## Finding the biaxial strain in the (001) plane that gives TiO2 (rutile) its target band gap

We want the biaxial strain in the (001) plane at which the band gap of TiO2 (rutile) comes to 1.88 eV, give or take 0.01 eV. Calculations with LDA in CP2K should tell us. The choice is restricted to the settings we can actually run, which are 0, +1.2, +2.4 and +3.6 %.

At +2.4 %, the first result is 1.84 eV. This falls short of the target, but from one run the direction is unclear. A run at 0 % gives 1.78 eV. The straight line through the two most recent runs hits the target around +4.0 %. At +3.6 %, the nearest available setting, we get 1.88 eV. Close enough to the target of 1.88 eV, so we are done after three runs.

All of the runs mentioned so far are summarised below, in the sequence in which they were made.

\begin{tabular}{lr}
\hline
strain (\%) & band gap (eV) \\
\hline
2.4 & 1.84 \\
0 & 1.78 \\
3.6 & 1.88 \\
\hline
\end{tabular}